## Finding the share of Ga replaced by Al that gives HfZn3Ga3 (R-3m) a chosen longitudinal speed of sound

At which share of Ga replaced by Al does the longitudinal speed of sound of HfZn3Ga3 (R-3m) reach 4.93 km/s, within 0.03 km/s? r2SCAN calculations in the unnamed plane-wave code answer this. Only 0, 33.3, 66.7 and 100 % are available as settings for the runs.

We begin with 100 %. The result is 5.18 km/s. We start at the end of the available settings, and the value comes out too high. The remaining settings all lie on one side, so we take 66.7 % next and find 4.92 km/s. We accept this result, since it falls within the tolerance around the target 4.93 km/s. The search ends after two runs.